At which pressure does the density of Si2GeO6 (C222) reach 3.14 g/cm³, within 0.02 g/cm³? Calculations with PBEsol in the unnamed plane-wave code answer this. Only the values 0, 3, 6, 9 and 12 GPa can be sampled in the calculations.

A first run at 0 GPa yields 2.84 g/cm³. The value is too low at this point. We moved to 6 GPa, since pressure raises the density. The new value is 2.98 g/cm³.

A linear estimate from the last two runs puts the target near 12.9 GPa. The closest setting is 12 GPa. It gives 3.14 g/cm³. This result lies close enough to the target of 3.14 g/cm³. The search stops after three runs.